**Finding the pressure at which TlGeN2 (P6_3/mmc) has the desired lattice parameter c**

Calculations with PBEsol, run in VASP, are used to find the pressure that gives TlGeN2 (P6_3/mmc) a lattice parameter c of 11.759 Å within 0.003 Å. Runs may be made at 0, 1.5, 3 and 6 GPa. No other settings are possible.

The first run, at 0 GPa, gives 11.788 Å.

It is known that pressure usually shortens the lattice parameters. With the current value too high, this points to 1.5 GPa as the next setting, which gives 11.767 Å.

Going further in the same direction, to 3 GPa, gives 11.754 Å.

The settings 1.5 GPa and 3 GPa are adjacent, and the target, 11.759 Å, falls between their results. Neither lies within the tolerance, so the search ends without a match. The nearest result is that of 3 GPa, 11.754 Å. Linear interpolation places the target at about 2.4 GPa.